We searched among 15 crystals of three elements for one with a mean nearest-neighbour distance of 1.9295 Å, within 0.0300 Å, calculating the mean nearest-neighbour distance of one candidate at a time with PBEsol in VASP.

Before any runs were made, the mean atomic mass of every candidate was available, and the table listed it.

```
candidate,structure,mean atomic mass (u)
SrAlPt,P-6m2,103.23
ZnCuN,half-Heusler,47.64
Mg2ZnAs2,P3m1,52.77
Hf2SN2,P-3m1,83.41
ZnPbSe2,P4/mmm,107.63
NbGe3O8,Cmmm,36.57
ZrHfS4,R-3m,66.33
Lu3PbC,Pm-3m,148.82
Hf2CrN3,C2/c,75.17
Al7InN8,Pm,25.98
Fe2Co3Ru,P4/mmm,64.93
Ge3Sn3N8,R3,49.01
CoNiPt2,Cm,126.95
Na3Cu3P2,Pmmm,40.19
Ga4BiSb3,Cm,106.64
```

Among crystals of three elements, earlier results showed that the mean nearest-neighbour distance was mostly larger where the mean atomic mass was higher. The search followed this trend.

We began with CoNiPt2 and obtained 2.5642 Å.

The last value exceeded the target, so Mg2ZnAs2, with its lower mean atomic mass of 52.77 u, was calculated next, giving 2.6088 Å.

Contrary to the rule of thumb, the value for Mg2ZnAs2 lay further from the target, which showed that mean atomic mass alone did not decide the outcome. We continued. Since the last result was too high, a candidate with a lower mean atomic mass was taken. For Al7InN8 (25.98 u), 1.9020 Å was obtained.

This crystal fell within the tolerance, so the search was complete after three runs.